### Screening crystals of space group F-43m by density

This part looks for a crystal among 13 crystals of space group F-43m whose density is 2.954 g/cm³, with a tolerance of 0.300 g/cm³. Candidates are calculated one after the other with PBE, using SIESTA 5.4.2.

The following table gives the mean atomic mass of all candidates, which is known beforehand.

| candidate | mean atomic mass (u) |
|---|---|
| LuYAuOs | 163 |
| TiSiO4 | 23 |
| BaCdFeH6 | 35 |
| SrNbCrPbO6 | 54 |
| LuYCuOs | 129 |
| BaNbCrPbO6 | 59 |
| Mg4SiGeO8 | 23 |
| MnCoNiGe | 61 |
| CaNbCrPbO6 | 49 |
| Li2AuGe | 71 |
| LiMg2Ge | 32 |
| LaCdCuAu | 128 |
| CsRbMnF6 | 43 |

Previous results for crystals of space group F-43m indicate that the density is mostly higher where the mean atomic mass is higher. This relation guided the search.

1. CaNbCrPbO6 is calculated first, with a result of 6.520 g/cm³.
2. The result lies above the target, so TiSiO4 is tried next, as its mean atomic mass is lower (23 u). It gives 1.839 g/cm³.
3. A straight line through the two latest results points to a mean atomic mass near 29 u. The remaining candidate closest to this is LiMg2Ge (32 u). The calculation yields 2.756 g/cm³.

The result is within the tolerance, which means this crystal is the answer, found after three runs.